Searching crystals of two elements for a target density

The aim is a density of 8.329 g/cm³, within 0.300 g/cm³, among 13 crystals of two elements. Each candidate gets its own revPBE calculation in VASP. Already available for every candidate is the mean atomic mass, listed here.

```json
[
  {"candidate": "PbTe", "structure": "CsCl type", "mean atomic mass (u)": 167.4},
  {"candidate": "CdF2", "structure": "fluorite", "mean atomic mass (u)": 50.1},
  {"candidate": "Al2Au", "structure": "antifluorite", "mean atomic mass (u)": 83.6},
  {"candidate": "LaTe", "structure": "rock salt", "mean atomic mass (u)": 133.3},
  {"candidate": "WC", "structure": "Cmmm", "mean atomic mass (u)": 97.9},
  {"candidate": "MnS", "structure": "rock salt", "mean atomic mass (u)": 43.5},
  {"candidate": "BP", "structure": "zinc blende", "mean atomic mass (u)": 20.9},
  {"candidate": "CdTe", "structure": "zinc blende", "mean atomic mass (u)": 120.0},
  {"candidate": "LiHg", "structure": "CsCl type", "mean atomic mass (u)": 103.8},
  {"candidate": "SnSe", "structure": "rock salt", "mean atomic mass (u)": 98.8},
  {"candidate": "MnSb", "structure": "NiAs type", "mean atomic mass (u)": 88.3},
  {"candidate": "BeS", "structure": "zinc blende", "mean atomic mass (u)": 20.5},
  {"candidate": "LiCl", "structure": "rock salt", "mean atomic mass (u)": 21.2}
]
```

Guiding the choice: in earlier results for crystals of two elements, those with a higher mean atomic mass mostly had a higher density. Starting with SnSe, the result is 5.767 g/cm³. With the value too low, CdTe comes next for its higher mean atomic mass of 120.0 u, and it gives 5.314 g/cm³. This goes the wrong way, with CdTe further from the target than the previous candidate. More than mean atomic mass matters here, and the search carries on. With the value too low, PbTe comes next for its higher mean atomic mass of 167.4 u, and it gives 8.439 g/cm³. This is the crystal we were looking for, so the search stops here.